## A crystal with a given mean nearest-neighbour distance among crystals that contain niobium

Goal: a mean nearest-neighbour distance of 1.6026 Å ± 0.0300 Å among 12 crystals that contain niobium. Candidates are calculated one by one (RPBE, SIESTA). Known mean atomic mass of each candidate:

```
candidate   structure  mean atomic mass (u)
Nb2AsP           Imm2                  72.9
Sc2TaNbO8          P2                  41.0
KNbO3             R3m                  36.0
NbIr3      Cu3Au type                 167.4
NbPO5          P4/nmm                  29.1
TaNbP2           Imm2                  84.0
ZrNb3Si4           Pm                  60.3
Hf3NbN4          R-3m                  85.6
TaNbC2         P4/mmm                  74.5
HfNbN2         P4/mmm                  74.9
Na2TaNbO6          R3                  41.6
TiNbCu2          Pmm2                  67.0
```

Earlier results for crystals that contain niobium show that those with a higher mean atomic mass mostly have a larger mean nearest-neighbour distance. This guides the choice. The first candidate is Na2TaNbO6, with a mean nearest-neighbour distance of 2.0447 Å. Too high. Next is NbPO5, whose mean atomic mass is lower (29.1 u). Result: 1.6139 Å. This crystal is therefore the answer, found after two runs.